Using LDA in VASP 6.6.1, we calculate the band gap of one candidate after another from 11 crystals that contain calcium until one comes within 0.100 eV of 2.346 eV. The table below lists the mean nearest-neighbour distance of each candidate, taken from earlier calculations.

| candidate | structure | mean nearest-neighbour distance (Å) |
|---|---|---|
| CaTe | rock salt | 3.111 |
| Ca2TaBiO6 | P4/mmm | 2.199 |
| CsCaHfNbO6 | F-43m | 2.170 |
| CaMg2S3 | P-3m1 | 2.613 |
| CaGe2 | P6/mmm | 2.729 |
| CaH2 | rutile | 2.190 |
| CaMgCo4S8 | F-43m | 2.270 |
| CaGeH2O4 | I-42d | 1.425 |
| SrCaZr2O6 | Imm2 | 2.130 |
| BaCaHf2O6 | Amm2 | 2.126 |
| BaCaH4 | P-6m2 | 2.431 |

For crystals that contain calcium, previous results indicate that the band gap is mostly smaller where the mean nearest-neighbour distance is larger. The search makes use of this when choosing the next crystal.

Starting with CaGeH2O4, we obtain a band gap of 4.168 eV. As the result lies above the target, the next choice is SrCaZr2O6, with a larger mean nearest-neighbour distance of 2.130 Å. It gives 3.687 eV. The result is above the target. We therefore move to a larger mean nearest-neighbour distance and take BaCaH4 (2.431 Å), which gives 0.216 eV. The last two results, taken on a straight line, point to a mean nearest-neighbour distance of about 2.246 Å. We therefore take CaMgCo4S8, whose mean nearest-neighbour distance of 2.270 Å is nearest, and obtain 0.615 eV. That is too low, so the next candidate is a crystal with a smaller mean nearest-neighbour distance: CsCaHfNbO6, whose mean nearest-neighbour distance is 2.170 Å. It gives 2.426 eV. This crystal is therefore the one we were looking for, and no further candidates need checking.